The aim was to find which of 12 lead-doped crystals had a substitution energy of 1.2 eV, within 0.1 eV. The substitution energy was calculated with PBE in the unnamed code, one candidate at a time. Earlier calculations had already given the distance to the site's neighbours of every candidate. These values were as follows.

| candidate | crystal structure | defect | mean distance to neighbours (Å) |
|---|---|---|---|
| AlAgSe2 | I2_12_12_1 | Pb-doped, −1.5% biaxial strain in the (100) plane, cell of 32 atoms | 2.936 |
| AlGa3As2P2 | Cm | Pb-doped, cell of 32 atoms | 2.717 |
| Tl | hcp | Pb-doped, −1% biaxial strain in the (0001) plane, cell of 36 atoms | 3.531 |
| NaMnO2 | P2/c | Pb-doped, cell of 32 atoms | 2.502 |
| Al2In3N5 | R3m | Pb-doped, cell of 40 atoms | 2.248 |
| Al2In6AsN7 | Cm | Pb-doped, cell of 32 atoms | 2.332 |
| Li2MgBi | P4/mmm | Pb-doped, cell of 32 atoms | 3.110 |
| InCuSe2 | P-4m2 | Pb-doped, cell of 32 atoms | 2.859 |
| InCuO2 | R-3m | Pb-doped, cell of 28 atoms | 2.411 |
| NaSrIn3P4 | P-43m | Pb-doped, cell of 36 atoms | 2.683 |
| TiAl6Pt2 | I4/mmm | Pb-doped, cell of 36 atoms | 2.723 |
| Sc3GaO6 | R-3 | Pb-doped, cell of 40 atoms | 2.321 |

For lead-doped crystals, earlier results showed that the substitution energy was mostly lower where the distance to the site's neighbours was larger. The search made use of this. Calculation began with Pb-doped AlGa3As2P2, whose substitution energy came out at 2.3 eV. Since the value was above the target, the search moved to a larger distance to the site's neighbours with Pb-doped AlAgSe2, at 2.936 Å, which gave 1.4 eV. A straight line through the last two results put the target at a distance to the site's neighbours of about 2.985 Å. Of the remaining candidates, Pb-doped Li2MgBi (3.110 Å) came nearest and gave 0.7 eV. After three runs, the search was closed with no crystal found. The guiding rule and the earlier results placed the distance to the site's neighbours of the wanted crystal between 2.936 Å and 3.110 Å. No candidate left to try lay in this interval. The nearest value obtained was 1.4 eV, for Pb-doped AlAgSe2.